Our goal is a maximum zone-centre phonon frequency without LO shift of 504 cm⁻¹, within 10 cm⁻¹, among 12 crystals of space group I4/mcm. We compute the maximum zone-centre phonon frequency without LO shift of one candidate after another with r2SCAN in the unnamed code. We already know the volume per atom of each candidate from previous calculations. The values are as follows.

| candidate | volume per atom (Å³) |
|---|---|
| Th2Ga | 27.72 |
| Mn2C | 9.42 |
| MgSb2 | 25.47 |
| RbInTe2 | 37.40 |
| Th2Ge | 27.98 |
| CuIr2 | 13.60 |
| KSn2Cl5 | 28.31 |
| Th2Tl | 31.24 |
| Ta2Si | 16.01 |
| SrTiO3 | 11.92 |
| CsInS2 | 30.68 |
| Mn2P | 10.58 |

The choice follows a trend seen in earlier results for crystals of space group I4/mcm. Those with a larger volume per atom mostly have a lower maximum zone-centre phonon frequency without LO shift.

1. We start with RbInTe2, whose maximum zone-centre phonon frequency without LO shift comes out at 185 cm⁻¹.
2. We need a higher value, so we choose Th2Ga, with a smaller volume per atom of 27.72 Å³. Its result is 158 cm⁻¹.
3. Against the rule of thumb, Th2Ga leaves us further from the target, which shows the limits of the volume per atom as a guide. Since the value lies below the target, we move to a smaller volume per atom and take Mn2P, at 10.58 Å³. It yields 501 cm⁻¹.

That value matches the target, 504 cm⁻¹, and the search ends after three runs.